### Density of GaInSb2 (P3m1) as a function of biaxial strain in the (0001) plane

At which biaxial strain in the (0001) plane does GaInSb2 (P3m1) reach a density of 5.50 g/cm³, within 0.02 g/cm³? Runs with PBEsol in GPAW 26.7.0 answer this. The grid of settings is fixed at -2, -1, 0, +1 and +2 %, so every run has to use one of these.

The starting run, at 0 %, yields 5.67 g/cm³. As stretching a crystal usually lowers its density, a value that is too high calls for a step toward +1 %. That run gives 5.58 g/cm³.

Drawing a line through the last two results gives about +1.9 %. At +2 % the result is 5.51 g/cm³. This is within tolerance of the target, so the search ends.